The question is which pressure gives Re3B (Cmcm) a density of 19.36 g/cm³, with a tolerance of 0.03 g/cm³. WC calculations in SIESTA settle it. Only the settings 0, 4, 8 and 12 GPa are available for calculation, and no values in between can be run.

At 0 GPa, the first calculation gives 19.17 g/cm³.

It is known that pressure raises the density. Because the current value is too low, the next run used 4 GPa and obtained 19.37 g/cm³.

This is within the tolerance. The search is complete after two runs.